# A search for a target effective hole mass of PH2SeC8F3 (P-1) by adjusting the pressure

At which pressure does the effective hole mass of PH2SeC8F3 (P-1) come to 1.942 mₑ, within 0.050 mₑ? This is answered with calculations using rVV10 in VASP. The choice is limited to 0, 1.5, 3 and 6 GPa, because runs were possible only at these settings.

Starting at 0 GPa gives a value of 2.302 mₑ. With the first run at the limit of the range and its value too high, only the settings on the far side were left to try. 3 GPa came next and gave 1.676 mₑ. The last two runs give a linear estimate of about 1.7 GPa. The nearest setting to this is 1.5 GPa, where the result is 1.908 mₑ. This is within the tolerance, so the search ended after three runs.